A crystal with a density of 11.554 g/cm³, to within 0.300 g/cm³, is to be found among 12 crystals of space group P3m1. Each candidate is calculated in turn with PBEsol in GPAW. Known values of the mean atomic mass for the candidates are given in the following table.

| candidate | mean atomic mass (u) |
|---|---|
| GeC5 | 22.11 |
| AlGeP | 43.53 |
| Hg2AsI | 150.75 |
| Cu2AuCl3 | 71.74 |
| Si5Sn3C4 | 45.38 |
| SiC2 | 17.37 |
| Ag6TeSe5 | 97.47 |
| SiC3 | 16.03 |
| InAu | 155.89 |
| AuPdSnSb | 135.97 |
| Co4Ag5Sn3 | 94.27 |
| Si3Ge5Sn3C | 67.96 |

A trend known from earlier results for crystals of space group P3m1 was used: a higher mean atomic mass mostly goes with a higher density. The first candidate is Si5Sn3C4, and its density comes out as 4.712 g/cm³. A crystal with a higher mean atomic mass is required, as the last value is too low. InAu, whose mean atomic mass is 155.89 u, yields 11.589 g/cm³. The target 11.554 g/cm³ is thereby met, so this crystal was taken as the one looked for.